Calculations with RPBE in GPAW were used to find the pressure giving TaNbC2 (P-6) a volume per atom of 12.27 Å³, within 0.02 Å³. No runs were possible between or beyond the listed settings, which were 0, 2.5, 5, 7.5 and 10 GPa.

The run at 0 GPa came first and gave 12.40 Å³. The value so far was too high. Since pressure lowers the volume per atom, the next run used 5 GPa, which gave 12.14 Å³.

The last two runs, joined by a straight line, met the target near 2.5 GPa. The next run used 2.5 GPa, as near as was available, and gave 12.27 Å³. That met the target of 12.27 Å³ within the tolerance, so the search stopped.